### Finding a crystal of a chosen maximum zone-centre phonon frequency without LO shift among crystals that contain arsenic

Among 8 crystals that contain arsenic, one with a maximum zone-centre phonon frequency without LO shift of 380 cm⁻¹, within 6 cm⁻¹, is to be found. Candidates are calculated one at a time with r2SCAN in the unnamed plane-wave code.

Each candidate's mean atomic mass is known from the start. The values are as follows.

| candidate | structure | mean atomic mass (u) |
|---|---|---|
| AlGaIn2AsN3 | Cm | 55 |
| In6SbAs4P | P3m1 | 95 |
| RuAs2 | Pnnm | 84 |
| Ga6SbAsP4 | Cm | 62 |
| LiAl3As2Se2 | P-4m2 | 49 |
| Al5GaAs3P3 | P3m1 | 44 |
| Al2AsP | R-3m | 40 |
| SrRu2As2 | I4/mmm | 88 |

Previous results for crystals that contain arsenic indicate that a higher mean atomic mass mostly comes with a lower maximum zone-centre phonon frequency without LO shift. Candidates were chosen with this in mind.

The first candidate is SrRu2As2, with a maximum zone-centre phonon frequency without LO shift of 279 cm⁻¹. The result is too low, so a crystal with a lower mean atomic mass is taken next: RuAs2, with 84 u. It gives 303 cm⁻¹. Below target, so the next candidate has a lower mean atomic mass: Ga6SbAsP4 at 62 u, giving 377 cm⁻¹. The crystal sought has been found.